**Band gap of SiC5 (P3m1) as a function of biaxial strain in the (0001) plane**

At which biaxial strain in the (0001) plane does SiC5 (P3m1) attain a band gap of 1.412 eV, to within 0.040 eV? This was determined from PBEsol calculations performed with SIESTA 5.4.2. Calculations are available only at the following settings: -1.5, -0.75, 0, +0.75 and +1.5 %.

An initial calculation at +0.75 % yields 1.252 eV. The result is too low. Because one run does not reveal the trend, a further calculation at +1.5 % was carried out, giving 1.406 eV. The tolerance is thus satisfied, and the search terminates after two runs.